## The mean nearest-neighbour distance across crystals of space group I-4m2 and the search for a target value

We ask which of 11 crystals of space group I-4m2 has a mean nearest-neighbour distance of 2.25 Å, within 0.04 Å, and calculate the mean nearest-neighbour distance one candidate at a time with vdW-DF-cx in SIESTA 5.4.2.

Each candidate comes with a known mean atomic mass, listed below.

\begin{tabular}{lr}
\hline
candidate & mean atomic mass (u) \\
\hline
GeBiSbS4 & 76 \\
Sc2H2C & 21 \\
TiBN2Cl & 24 \\
La2H2C & 58 \\
Mg2Zn3O5 & 32 \\
GeBiSbSe4 & 103 \\
Cu4SiGeO8 & 34 \\
Ga3In2Sb5 & 105 \\
Si3Ge2C & 40 \\
Y2AsPS8 & 45 \\
Y2H2C & 38 \\
\hline
\end{tabular}

The search draws on earlier results for crystals of space group I-4m2, in which the mean nearest-neighbour distance is mostly larger where the mean atomic mass is higher. For GeBiSbSe4, the first candidate, we obtain a mean nearest-neighbour distance of 2.85 Å. Too high. The next candidate, La2H2C, has a lower mean atomic mass (58 u) and yields 2.40 Å. A linear estimate from the last two results suggests a mean atomic mass of about 43 u. Among those left, Y2AsPS8 is nearest, at 45 u. Its result is 2.27 Å. It is the crystal the search is after, so no further candidate is checked.